## Strain along [1-100] under uniaxial stress and the volume per atom of TiSiC2 (P3m1)

The aim is to find the strain along [1-100] under uniaxial stress at which the volume per atom of TiSiC2 (P3m1) reaches 11.99 Å³, within 0.01 Å³. This is determined by calculations with PBE in SIESTA. The setting can take only the values -1, 0, +1 and +2 %, and no others are available for calculation.

The initial run is made at 0 % and gives 11.94 Å³. At this stage the result was too low. It is known that stretching a crystal usually gives it more volume. Accordingly, the search moved to +1 %, where the calculated value was 11.98 Å³. This satisfies the tolerance. In total the search comprised two runs.